# Finding a target electron affinity among films that contain carbon

Here is how I searched the 16 films that contain carbon for one with an electron affinity of 1.739 eV, to within 0.100 eV. Each electron affinity was calculated separately with HSE06@PBE in GPAW. Before these calculations, the structures were relaxed with PBE. Each candidate's band gap was already available from earlier calculations, and the table below lists them.

| candidate | crystal structure | film | band gap (eV) |
|---|---|---|---|
| GeC(10-10) | wurtzite | 16.9 Å, H-capped | 3.35 |
| KCaCO3F(11-20) | P-6m2 | 10.3 Å | 5.65 |
| NaLiC2(100) | Imm2 | 4.1 Å | 4.85 |
| Cs2C2SN2O(100) | – | 8 Å, O at the surface | 5.17 |
| Al2TeC(11-20) | R3m | 5.5 Å | 0.90 |
| PbCO3(010) | Pnma | 7.9 Å | 5.26 |
| MgC2(001) | I4/mmm | 14.1 Å | 3.46 |
| CO2(100) | P4_12_12 | 8.2 Å | 7.31 |
| ZrSiC2(10-10) | P6_3mc | 8.8 Å | 1.26 |
| Si2SnC3(100) | Imm2 | 9.7 Å | 1.05 |
| Al2CO(11-20) | P-6m2 | 8.7 Å | 3.19 |
| Si5PbC6(10-10) | P31m | 9.6 Å | 2.35 |
| SiPbC2(11-20) | P3m1 | 6.8 Å | 0.77 |
| GeSiC2(110) | I-42d | 7.9 Å, H-capped | 3.19 |
| CaMgC4(010) | Cm | 5.5 Å | 3.68 |
| Ga2CS(11-20) | R3m | 5.3 Å | 1.27 |

Since earlier results for films that contain carbon show that a larger band gap mostly comes with a smaller electron affinity, I let this guide the choice.

To begin with I took NaLiC2(100), which gave 0.782 eV.

Being too low, the result pointed to a crystal with a smaller band gap. That was MgC2(001), at 3.46 eV, with a result of 4.175 eV.

That is too high, so next I took a crystal with a larger band gap: CaMgC4(010), whose band gap is 3.68 eV. It gave 2.938 eV.

No match turned up. Based on the rule behind the search and on what we have so far, the band gap of the crystal we are after ought to lie between 3.68 eV and 4.85 eV. The untried candidates all fall outside that range, so the search stops here, with NaLiC2(100) at 0.782 eV as the closest result.